The task: find among 12 crystals of space group R3m one whose isotopically pure lattice thermal conductivity at 300 K is 65.92 W/(m K), within 2.00 W/(m K). I worked through the candidates one at a time with PBEsol in VASP.

The mean atomic mass is already known for all candidates, as listed here:

| candidate | mean atomic mass (u) |
|---|---|
| MgTe | 76.0 |
| SiC | 20.0 |
| AlGaAsP | 50.7 |
| Cd5TeSeS3 | 86.5 |
| AlInAs2 | 72.9 |
| Al2GaInN4 | 36.8 |
| Al2GaIn2Sb5 | 96.2 |
| Si3Sn | 50.7 |
| Si3Ge4Sn | 61.7 |
| MgAlInO4 | 32.9 |
| AlGaBi2 | 128.7 |
| ZnCdSeS | 72.2 |

In earlier results for crystals of space group R3m, a higher mean atomic mass is mostly paired with a lower isotopically pure lattice thermal conductivity at 300 K. I used that pattern to decide which candidate to try.

The first candidate is Cd5TeSeS3, and its isotopically pure lattice thermal conductivity at 300 K comes out as 3.31 W/(m K).

That is too low, so next comes a crystal with a lower mean atomic mass: ZnCdSeS, with 72.2 u. It gives 10.78 W/(m K).

Falling short of the target, I turned to a crystal with a lower mean atomic mass, Si3Ge4Sn at 61.7 u. It gives 30.71 W/(m K).

The linear estimate from the last two results is a mean atomic mass of about 43.1 u. Al2GaInN4, with 36.8 u, is nearest among those left and gives 65.68 W/(m K).

With this, the search is over: this crystal is the one I was after.